The search covers 13 films that contain hafnium. Work function is calculated successively with PBEsol in VASP 6.6.1 until a value within 0.05 eV of 3.58 eV is found. Table: mean nearest-neighbour distance per candidate, from earlier calculations.

```
candidate          crystal structure                    film  mean nearest-neighbour distance (Å)
HfTiCN(110)                   P4/mmm                   6.6 Å                                 2.15
HfNbC2(110)                   P4/mmm                   6.8 Å                                 2.20
SrHfSb2(11-20)                  R-3m                   6.3 Å                                 2.94
HfPdSi(010)                     Pnma                   5.8 Å                                 2.52
HfTiNi2Si4(100)                    –  8 Å, Hf at the surface                                 2.39
Hf2NiPtSn2(11-20)                R3m                   6.6 Å                                 2.59
HfIr3(111)                Cu3Au type                   6.8 Å                                 2.71
ZrHf2CN2(110)                   I4mm                   4.5 Å                                 2.19
Hf2TiCN2(11-20)                 P3m1                   7.9 Å                                 2.11
HfTiSi4(001)                       –  8 Å, Hf at the surface                                 2.56
Hf5NbN6(100)                    C2/m                   9.5 Å                                 2.16
ZrHfAs4(100)                  Pmn2_1                   7.3 Å                                 2.63
Zr2HfTiN2(010)                  Amm2                   3.8 Å                                 2.13
```

In earlier results for films that contain hafnium, mean nearest-neighbour distance and work function mostly rise together: a larger mean nearest-neighbour distance means a larger work function. This informs which candidate is tried. Candidate 1: HfTiSi4(001), result 3.65 eV. This is too high, so a crystal with a smaller mean nearest-neighbour distance is next: HfPdSi(010), with 2.52 Å. It gives 4.43 eV. For HfPdSi(010), the deviation from the target increased despite the trend in mean nearest-neighbour distance. The rule of thumb does not hold in every case. Since the value is above the target, Hf5NbN6(100) is chosen for its smaller mean nearest-neighbour distance (2.16 Å). Result: 3.66 eV. Linear estimate from the last two results: mean nearest-neighbour distance ≈ 2.12 Å. Nearest remaining candidate: Zr2HfTiN2(010) (2.13 Å), result 3.59 eV. The crystal sought has been found, after four runs.